## Finding the share of Te replaced by Se at which WTe2 (single layer) reaches a target mean nearest-neighbour distance

The mean nearest-neighbour distance of WTe2 (single layer) should come to 2.57 Å, within 0.01 Å. Calculations in VASP with PBEsol show at which share of Te replaced by Se this happens. Runs are possible only at 0, 37.5, 62.5, 87.5 and 100 %.

A run at 37.5 % opens the search with 2.60 Å. This exceeds the target, but one result cannot say which way to move. A second run at 0 % gives 2.71 Å. The result moves further from the target, so we switch to the other side and run at 62.5 %. It yields 2.57 Å. This meets the target of 2.57 Å within the tolerance, and the search stops.